**Locating a wanted density among crystals of space group P3m1 that contain selenium**

Among 12 crystals of space group P3m1 that contain selenium, which one has a density of 5.53 g/cm³ to within 0.10 g/cm³? I find out by calculating candidates one by one with PBEsol, in GPAW. The table below gives the known mean atomic mass of all candidates.

```
candidate     mean atomic mass (u)
ZnPbSe2                     107.63
CdPbSe2                     119.39
MgZnCdSe3                    73.17
InAuSe2                     117.43
HgPbSe2                     141.43
Mg6SeS5                      32.09
Ga2Ag2Te2SeS                 90.18
ZnCdSe2                      83.93
Mn2SeS                       55.23
Mg3Zn3Se2S4                  46.27
Mg3Cu5SeS7                   43.38
CdPb2Te2Se                  143.50
```

I choose candidates with the help of earlier results for crystals of space group P3m1 that contain selenium: in these, the mean atomic mass and the density mostly rise together, so a higher mean atomic mass points to a higher density.

1. A first calculation, for ZnPbSe2, gives a density of 6.17 g/cm³.
2. To bring the value down I take Ga2Ag2Te2SeS, whose mean atomic mass of 90.18 u is lower. It yields 7.04 g/cm³.
3. With Ga2Ag2Te2SeS the value moved the wrong way, which shows that mean atomic mass is not the only factor. I carry on. To bring the value down I take Mn2SeS, whose mean atomic mass of 55.23 u is lower. It yields 4.00 g/cm³.
4. A straight line through the last two results puts the target at a mean atomic mass of about 72.82 u. Of the candidates left, MgZnCdSe3 comes nearest with 73.17 u, and it gives 4.78 g/cm³.
5. Drawing a straight line through the two latest results, I expect the target at a mean atomic mass of roughly 90.42 u. Among those left, ZnCdSe2, at 83.93 u, is nearest, and I obtain 5.55 g/cm³.

The search is complete after five runs, since this is the crystal sought.